Finding the right biaxial strain in its plane for a target band gap in Bi4Sb2Te9 (single layer)

For Bi4Sb2Te9 (single layer), I searched for the biaxial strain in its plane that sets its band gap to 0.725 eV, within 0.009 eV, using PBEsol in the unnamed plane-wave code. The settings available to me were limited to -1, -0.5, 0, +0.5 and +1 %.

I began with -1 %, which gives 0.859 eV. At the edge of the available range, the first setting gives a value above the target. The search is thus restricted to one side. Setting -0.5 % is tried next and yields 0.813 eV. Drawing a straight line through the last two results, I expect the target near +0.46 %. I ran the closest available setting, +0.5 %, and got 0.721 eV. Since this is within the tolerance, there was no need for another run.